**Finding the pressure at which Si3Ge (P-4m2) has the desired volume per atom**

At what pressure does the volume per atom of Si3Ge (P-4m2) reach 20.29 Å³, within 0.06 Å³? This is determined by calculations with Tersoff in LAMMPS 22 Jul 2025. Only the settings 0, 1.5, 3 and 6 GPa are available for runs.

Starting at 0 GPa, the result is 20.64 Å³. It is known that pressure lowers the volume per atom. With the current value too high, this points to 1.5 GPa as the next setting, which gives 20.32 Å³. This agrees with the target of 20.29 Å³ within the tolerance. The search stops.